**Finding a crystal with a chosen energy above the bulk among sheets that contain antimony**

The aim is to find which of 11 sheets that contain antimony has an energy above the bulk of 0.229 J/m², to within 0.010 J/m². The energy above the bulk is calculated with PBE+D3(BJ) in Quantum ESPRESSO, one candidate at a time.

Earlier calculations provide the layer spacing of every candidate, as listed in the following table.

| candidate | form | layer spacing (Å) |
|---|---|---|
| BiSbI6 | 2 layers | 6.882 |
| BiSbS3 | 2 layers | 9.153 |
| InSbTe2S | 2 layers | 9.409 |
| SbBr3 | 2 layers | 6.446 |
| InSb3Te3Se3 | 2 layers | 9.682 |
| Sb2TeSeS | 3 layers | 9.442 |
| Bi3SbTe6 | 2 layers | 10.097 |
| BiSbSe3 | 3 layers | 9.463 |
| InSb2S4Cl | 2 layers | 5.594 |
| InSbSe3 | 2 layers | 9.259 |
| Sb2Te2S | 2 layers | 9.660 |

Previous work on sheets that contain antimony shows that a larger layer spacing usually goes with a higher energy above the bulk. Within sheets that contain antimony, this serves as a guide when choosing which candidate to calculate. The first calculation, for BiSbSe3, yields 0.427 J/m². Since the result exceeds the target, BiSbI6 is chosen next for its smaller layer spacing of 6.882 Å. Its value is 0.224 J/m². This is the crystal sought, as its value is close enough to 0.229 J/m².